Calculations with PBEsol in VASP were performed for one candidate at a time, in order to identify among 13 films that contain lead one whose minimum direct gap is 2.46 eV, within 0.08 eV. The mean nearest-neighbour distance of each candidate, as known from earlier calculations, is listed in the following table.

| candidate | crystal structure | film | mean nearest-neighbour distance (Å) |
|---|---|---|---|
| Pb4Te3S(100) | C2/m | 21.8 Å | 2.98 |
| SnPb4Te5(11-20) | R-3m | 4.5 Å | 3.00 |
| CdPbSeS(11-20) | R3m | 6.1 Å | 2.60 |
| SrPbF4(11-20) | R-3m | 8.3 Å | 2.39 |
| ZnPbPN(11-20) | P3m1 | 3.8 Å | 2.06 |
| Sn2Pb3Te3Se2(010) | Imm2 | 9.4 Å | 2.99 |
| SnPbSe2(11-20) | R-3m | 8.5 Å | 2.79 |
| PbSbAsO6(11-20) | P312 | 10.3 Å | 1.91 |
| ZrTiPb2O6(010) | Amm2 | 4.0 Å | 1.98 |
| Ge2SnPb3Te6(110) | – | 10 Å, Ge at the surface | 3.03 |
| PbS(001) | rock salt | 15.0 Å | 2.83 |
| Cd2SnPb2S5(11-20) | R3m | 6.0 Å | 2.56 |
| Pb4Se3S(110) | P4/mmm | 6.0 Å | 2.75 |

The selection was guided by earlier results for films that contain lead, in which a larger mean nearest-neighbour distance is mostly accompanied by a smaller minimum direct gap. The first candidate is SnPb4Te5(11-20), whose minimum direct gap was calculated as 0.95 eV. A crystal with a smaller mean nearest-neighbour distance was needed after this low value, and Cd2SnPb2S5(11-20), at 2.56 Å, was calculated, giving 0.36 eV. Against the rule of thumb, Cd2SnPb2S5(11-20) led away from the target. The mean nearest-neighbour distance is thus not the sole factor, and further candidates were considered. A crystal with a smaller mean nearest-neighbour distance was needed after this low value, and PbSbAsO6(11-20), at 1.91 Å, was calculated, giving 2.48 eV. With this, the sought crystal was found after three runs in total.